# Finding the right biaxial strain in the (001) plane for a chosen minimum optical phonon frequency in CuRh2Sn (Heusler)

At which biaxial strain in the (001) plane does the minimum optical phonon frequency of CuRh2Sn (Heusler) reach 132.58 cm⁻¹, to within 1.00 cm⁻¹? Calculations with PBE in VASP 6.6.1 can answer that. The calculations can only be run at a fixed set of settings: 0, +1.2, +2.4 and +3.6 %.

The first run, at +1.2 %, gives 150.10 cm⁻¹.

The value is above the target. With a single point the direction is unclear, so the next run is at 0 %, giving 158.29 cm⁻¹.

Going by a straight line through the last two runs, the target should be near +3.8 %. The nearest setting, +3.6 %, produces 132.58 cm⁻¹.

With that, the target of 132.58 cm⁻¹ is met within the tolerance after three runs.